This section searches 12 crystals of space group Cm for an effective electron mass of 0.234 mₑ, with a tolerance of 0.010 mₑ. The effective electron mass is calculated for each candidate in turn, with LDA in CP2K. The crystal structures had been relaxed with r2SCAN before these calculations.

The candidates and their band gap, as found in earlier calculations, are as follows.

\begin{tabular}{lr}
\hline
candidate & band gap (eV) \\
\hline
GaAlP2 & 1.5 \\
Mg4ZnCdO6 & 1.7 \\
Mg3Zn2CdO6 & 1.4 \\
Si4Ge5Sn & 0.3 \\
Al4GaB3As8 & 0.5 \\
CaMg2ZnCd2Se6 & 1.2 \\
LaY5Al2O12 & 4.3 \\
YAl4Ga3N8 & 2.3 \\
Cd5Se2S3 & 0.5 \\
Sc3Al3Ga2N8 & 1.4 \\
Ag10SbPS8 & 0.6 \\
CaMg2ZnCd2S6 & 1.8 \\
\hline
\end{tabular}

The choice is guided by a trend seen in earlier results for crystals of space group Cm: those with a larger band gap mostly show a larger effective electron mass.

The first candidate is Mg4ZnCdO6, with an effective electron mass of 0.277 mₑ. That is too high, so a crystal with a smaller band gap comes next: Mg3Zn2CdO6, whose band gap is 1.4 eV. It gives 0.238 mₑ. With this result the target is met, and the search among the crystals is complete.